# Adjusting the shear strain between [001] and [110] to obtain a chosen minimum direct gap for MgS (rock salt)

This study searches for the shear strain between [001] and [110] that brings the minimum direct gap of MgS (rock salt) to 3.278 eV, to within 0.010 eV, using PBE calculations in CP2K. Runs can be performed at 0, +1.8, +3.6 and +5.4 %, and at no settings in between.

We start at 0 %, where the calculation yields 3.561 eV. The opening run sat at one end of the available settings, and the value it produced was too high. The remaining candidates all lie on one side, so +1.8 % comes next. Its result is 3.476 eV. From the last two runs, a linear estimate puts the target at about +6.0 %. The closest setting available is +5.4 %, and there the result is 3.276 eV. This meets the target of 3.278 eV within the tolerance, so the search stops after three runs.